We search 10 crystals that contain nitrogen for a minimum direct gap of 4.79 eV, within 0.10 eV, and calculate the minimum direct gap for one candidate at a time with G0W0@PBE in VASP 6.6.1. The crystal structures come from an earlier relaxation with PBE. The following table gives the mean atomic mass for each candidate, which is known before the search.

```
candidate  structure  mean atomic mass (u)
RbCaScN2       P-4m2                  39.7
YAl4BN6         P3m1                  24.3
Mg4ZrN4        P-43m                  27.2
ScAl3N4        P-43m                  22.7
YGa3N4            Pm                  44.3
ScAlN2        P4/mmm                  25.0
AlBN2             Cm                  16.5
ScAl2InN4         Pm                  33.7
ScAl3N4           Pm                  22.7
Al2BN3          P3m1                  17.8
```

Earlier results show a trend for crystals that contain nitrogen. When their mean atomic mass is higher, their minimum direct gap is mostly smaller, so I let this guide the choice.

1. Our first calculation treats Al2BN3 and gives a minimum direct gap of 5.51 eV.
2. Because the result is too high, we move to a higher mean atomic mass and choose ScAl3N4 (P-43m) (22.7 u). Its result is 4.75 eV.

That is close enough to 4.79 eV, and the search ends with this crystal.